Which of 10 crystals that contain gallium has a minimum direct gap of 0.89 eV, within 0.08 eV? The minimum direct gap is calculated with LAK in VASP 6.6.1, one candidate at a time.

Known values of the mean nearest-neighbour distance, from earlier calculations, for each candidate:

```
candidate   structure  mean nearest-neighbour distance (Å)
GaAlP2         Pmn2_1                               2.3786
Al3Ga2InN6       P31m                               1.9305
GaAlAs2           R3m                               2.4905
Al2GaInN4          Cm                               1.9355
ScAl2GaO6       P-3m1                               1.9100
GaAlSb2         P-4m2                               2.7112
Al3Ga2InP6       P31m                               2.3987
GaBP2           P-4m2                               2.1328
NbGaO4          I-4m2                               1.9946
GaIn3N4         P-4m2                               2.1191
```

The choice is guided by earlier results for crystals that contain gallium: where the mean nearest-neighbour distance is larger, the minimum direct gap is mostly smaller.

The first candidate is NbGaO4, and its minimum direct gap comes out as 2.41 eV.

Above target, so the search moves to a larger mean nearest-neighbour distance: GaAlP2 at 2.3786 Å gives 2.24 eV.

Too high. Turning to a larger mean nearest-neighbour distance, the next candidate is GaAlSb2 (2.7112 Å), which gives 0.85 eV.

This crystal is the one sought, matching 0.89 eV. The search ends after three runs.